The question for Si4GeC3 (P6_3mc) is which strain along [0001] under uniaxial stress gives a mean nearest-neighbour distance of 1.9402 Å within 0.0020 Å. Runs with PBEsol in GPAW settle it. The setting can take the values -4.5, -3, -1.5 and 0 %, and runs at intermediate settings are not possible.

The search begins at 0 %, which gives 1.9743 Å. The current result is too high, and stretching a crystal usually moves its atoms apart. The search accordingly continues with -3 % and obtains 1.9528 Å. Drawing a straight line through the last two points gives about -4.8 %. The nearest setting we can use, -4.5 %, yields 1.9415 Å. The result is close enough to 1.9402 Å, and no further runs are needed.